The aim is a minimum direct gap of 0.7 eV for Ge (diamond), within 0.1 eV, and the setting to vary is the thickness of a hydrogen-capped film with (001) faces. Each run is a PBE calculation in GPAW. I can only run the calculation at 4.3, 8.6, 13 and 17.3 Å, so I will restrict the search to these settings.

To start, I take 8.6 Å and get 1.1 eV. The result lies above the target, and a second run is needed to find the direction. At 13 Å it comes out at 0.7 eV. The result lies within the tolerance of the target, so I am done after two runs.